### Selecting a crystal from films that contain vanadium by its density of states near the Fermi level

The aim is to find, among 14 films that contain vanadium, a crystal with a density of states near the Fermi level of 0.897 states/eV per atom, accepted within 0.020 states/eV per atom. Each candidate is calculated separately with PBE, using VASP. For each candidate, the mean nearest-neighbour distance is already known from previous calculations and is listed below.

```
candidate      crystal structure                    film  mean nearest-neighbour distance (Å)
VN(11-20)                WC type                   8.2 Å                               1.9960
VO2(100)                P4_2/mnm                   4.6 Å                               1.8029
VNi4Mo(100)                 C2/m                   8.4 Å                               2.5027
VB(110)                rock salt                   9.1 Å                               2.1046
TaVC2(110)                P4/mmm                   4.4 Å                               2.0741
VFe(110)               CsCl type                   6.1 Å                               2.4203
HfVPb(001)                     –  7 Å, Pb at the surface                               2.8263
HfVGa(001)                     –  7 Å, Ga at the surface                               2.6584
VB2(11-20)                P6/mmm                   9.0 Å                               1.9015
Ta2VC3(10-10)              P-3m1                  10.8 Å                               2.0683
VPt4Mo(100)                 C2/m                  16.8 Å                               2.7066
Ta2VCN2(010)                Amm2                  13.6 Å                               1.9884
TaVC(11-20)                 P3m1                   4.5 Å                               2.0238
V2O3(0001)                  R-3c                   9.6 Å                               1.9005
```

The choice of candidates is guided by earlier results for films that contain vanadium: there, a larger mean nearest-neighbour distance mostly comes with a higher density of states near the Fermi level.

The first candidate is V2O3(0001), with a calculated density of states near the Fermi level of 0.519 states/eV per atom.

Because the value is too low, the search turns to VNi4Mo(100), which has a larger mean nearest-neighbour distance (2.5027 Å). The calculation gives 1.002 states/eV per atom.

The last two results, joined by a straight line, meet the target at a mean nearest-neighbour distance of about 2.3718 Å. Of the remaining crystals, VFe(110) (2.4203 Å) is closest. It gives 1.023 states/eV per atom.

With VFe(110), the result moved away from the target instead of toward it. The mean nearest-neighbour distance is a useful guide but not a complete one, and the search continues. Because the value is too high, the search turns to VB(110), which has a smaller mean nearest-neighbour distance (2.1046 Å). The calculation gives 0.909 states/eV per atom.

This value matches 0.897 states/eV per atom within the tolerance, so this crystal is the one that was looked for.